Among 11 crystals of space group I-4, one with a band gap of 2.7 eV, within 0.1 eV, was to be found. Candidates were calculated one at a time with PBE in VASP 6.6.1. The crystal structures had been relaxed with PBEsol before these calculations were made. Below, each candidate is given with its mean atomic mass, which was known in advance.

```
candidate   mean atomic mass (u)
Cu2ZnSnS4                  54.93
Hf5SiN8                    73.76
Zr5SiN8                    42.59
SiC5N8                     14.30
Cu2ZnSnSe4                 78.38
LiIn2CuTe4                101.32
AlGaCdS4                   48.19
MgGa2GeN4                  36.55
Li2GePbSe4                 76.20
Ga2CdTe4                  108.89
MgAg2GeTe4                102.88
```

Earlier results for crystals of space group I-4 show that those with a higher mean atomic mass mostly have a smaller band gap, and this was used to guide the choice of candidates.

The first candidate taken was MgGa2GeN4, and its band gap came out as 2.0 eV.

Too low, so the search moved to a lower mean atomic mass, choosing SiC5N8 at 14.30 u. It gave 2.7 eV.

This lies within the tolerance, and the search was stopped after two runs, with this crystal as the result.